### Which pressure gives the lattice parameter c we want for ZrSiC2 (R3m)

The question for this entry: at which pressure does the lattice parameter c of ZrSiC2 (R3m) reach 16.70 Å, within 0.02 Å? We answer it with LDA calculations in SIESTA 5.4.2. Runs are possible only at 0, 5, 10 and 20 GPa.

At 0 GPa the result is 16.82 Å.

Our last value was too high, and since pressure usually shortens the lattice parameters, we know where to look next. The run at 5 GPa gives 16.71 Å. The result lies within the tolerance, and we stop the search at this point.